The aim is to find the pressure at which the change in volume per atom of GaAlN2 (P3m1) reaches -3.76 %, to within 0.30 %. Calculations with PET-OMAD-S in UPET 0.3.1 are used for this. Calculations are restricted to 3, 6, 9 and 12 GPa, with no values in between.

A first run at 9 GPa yields -4.28 %. As the value is too low and the direction is not yet known, the next run is at 3 GPa. It yields -1.53 %.

The target lies between the results at 3 GPa and 9 GPa, so the next run is at 6 GPa, between them. It gives -2.95 %. No setting meets the target. 6 GPa and 9 GPa are neighbours, and -3.76 % lies between their results, but neither is within the tolerance. The closest is 9 GPa, at -4.28 %. A straight line between the two reaches -3.76 % at about 7.8 GPa.